**Finding a target band gap within crystals that contain cadmium**

The search covers 12 crystals that contain cadmium. Goal: a band gap of 1.76 eV, within 0.07 eV. Each candidate is run separately with SCAN in VASP 6.6.1. These calculations used structures already relaxed with PBE. For all candidates, the mean atomic mass is available beforehand:

```
candidate,structure,mean atomic mass (u)
AlInCdO4,Imma,45
HgCdTe2,R3m,142
CdAg2IN,P4/mmm,94
CdS,wurtzite,72
Al2In2CdHgO8,Pm,52
Cd3PbSe4,Pm-3m,108
CdSe,zinc blende,96
CdSnTeS,R3m,98
Ti2CdPb,I4/mmm,104
Zn2Cd3TeSe4,Cm,91
Cd2SeS,Pmn2_1,84
MgCdSe2,P3m1,74
```

The choice rests on earlier results for crystals that contain cadmium. There, the band gap is mostly smaller where the mean atomic mass is higher.

Starting with HgCdTe2 gives 0.00 eV.

Below target, so MgCdSe2 is chosen for its lower mean atomic mass of 74 u. It yields 1.73 eV.

The search ends here, after two runs. This crystal is the one sought.